Our task is to locate the share of Cd replaced by Zn that brings the Poisson's ratio of CdTe (zinc blende) to 0.331, within 0.003, by means of LDA calculations in VASP 6.6.1. Runs may be carried out at 0, 25, 50, 75 and 100 %, and at no other settings.

We begin at 25 %, which yields 0.340. The value exceeds the target, but one run does not tell us which way to proceed. We therefore try 0 %, which gives 0.353. Drawing a straight line through the two most recent points, we expect the target at roughly 42 %. The closest setting we can use is 50 %. It gives 0.331. The result is within the tolerance, so the target of 0.331 is met and no further runs are needed.